## Finding the pressure that gives ZrPbN2 (P3m1) the wanted change in volume per atom

Calculations with PET-OMAD-S+D3(BJ) in UPET were used to determine the pressure for which ZrPbN2 (P3m1) reaches a change in volume per atom of −7.9 %, within 0.2 %. Calculations are available only at 1.5, 3, 4.5 and 6 GPa, so the answer is limited to these settings.

At 1.5 GPa, the starting point, the result is −3.2 %. With the first run at an extreme setting giving too high a value, there was only one way to go, and 4.5 GPa was run next, giving −6.7 %. A straight line through the last two runs reaches the target at about 5.5 GPa. The nearest available setting is 6 GPa, which gives −7.9 %. This is within the tolerance, which ends the search after three runs.